Using Quantum ESPRESSO and PBEsol, we search for the biaxial strain in the (0001) plane at which CrF3 (R-3c) reaches a density of 3.837 g/cm³ within 0.009 g/cm³. Calculations are available only at the following settings: 0, +1.2, +2.4 and +3.6 %.

A first calculation at 0 % returns 3.901 g/cm³.
So far the result is too high. We know that stretching a crystal usually lowers its density. Following that, the next run uses +2.4 % and yields 3.778 g/cm³.
A straight line through the last two runs reaches the target at about +1.2 %. The nearest available setting is +1.2 %, which gives 3.838 g/cm³.
Here the result meets the target within the tolerance, and the search is complete after three runs.